Using PBEsol in VASP 6.6.1, we look for the strain along [001] under uniaxial stress that brings the uniaxial stress of Pb6Te2Se3S (Pm) to 1.39 GPa, within 0.10 GPa. Any answer must be taken from the settings that can actually be run, which are -3, -1.5, +1.5 and +3 %.

A first calculation at +1.5 % yields 0.69 GPa.

The current value is too low. It is known that more stretching needs more tensile stress, so +3 % is the sensible next step. The run at +3 % gives 1.37 GPa.

This meets the target of 1.39 GPa within the tolerance, so no further runs are needed.